### Selecting by maximum zone-centre phonon frequency without LO shift from a set of crystals of space group I4/mmm

We look for a crystal with a maximum zone-centre phonon frequency without LO shift of 368.67 cm⁻¹, give or take 40.00 cm⁻¹, among 9 crystals of space group I4/mmm. The calculations use PBEsol in VASP and are done for one candidate at a time.

The table below lists the mean nearest-neighbour distance for each candidate, taken from earlier calculations.

```
candidate   mean nearest-neighbour distance (Å)
Ta2PbBi2O9                               2.1086
Y2GaN3                                   2.1834
Li2As2C                                  2.1277
In2TeO2                                  2.4119
Cd3Te2Se                                 2.8688
Th2SeN2                                  2.5348
MgN2                                     1.5498
ZrH2                                     2.0654
TiPd2                                    2.6529
```

Since earlier results for crystals of space group I4/mmm show the maximum zone-centre phonon frequency without LO shift mostly falling as the mean nearest-neighbour distance rises, we choose candidates with this in mind. We start with ZrH2. The calculation gives 1306.01 cm⁻¹. Too high. We therefore choose TiPd2, whose mean nearest-neighbour distance is larger (2.6529 Å), and find 213.50 cm⁻¹. A straight line through the last two results puts the target at a mean nearest-neighbour distance of about 2.5695 Å. Of the remaining crystals, Th2SeN2 comes nearest (2.5348 Å), and it gives 572.34 cm⁻¹. After three runs, the search ends without finding the crystal. The rule we followed and the values already computed point to a mean nearest-neighbour distance somewhere between 2.5348 Å and 2.6529 Å. None of the remaining candidates lies in that window. Of all the results, that of TiPd2 came closest, at 213.50 cm⁻¹.